In this example we wanted to know at which shear strain between [001] and [110] the minimum direct gap of InP (zinc blende) reached 0.96 eV, within 0.01 eV. We answered this with r2SCAN calculations in the unnamed plane-wave code. We could only run calculations at 0, +1.8, +3.6 and +5.4 %, so we limited the search to these settings.

We began with a run at +5.4 %, which gave 0.81 eV.

We had started at one end of the range, and the result there was already too low. Because no setting lay further out on that side, the search could only continue in the other direction. The next run used +1.8 % and returned 0.96 eV.

That result fell within the tolerance of the target, and we ended the search after two runs.